For GaGe2SbTe5 (P3m1), the pressure was sought at which the volume per atom equalled 26.59 Å³ to within 0.10 Å³. The runs used rev-vdW-DF2 in Quantum ESPRESSO 7.5. Runs were possible only at the following settings: 0, 1, 2, 3 and 4 GPa.

Starting at 0 GPa, the calculated value was 28.32 Å³.

The current value was too high, and pressure lowers the volume per atom. Accordingly, 2 GPa was chosen as the next setting. Its run gave 27.10 Å³.

A straight line through the last two runs reached the target at about 2.8 GPa. The nearest setting available was 3 GPa, which gave 26.62 Å³.

This met the tolerance, and no further runs were needed. In total, three runs were made.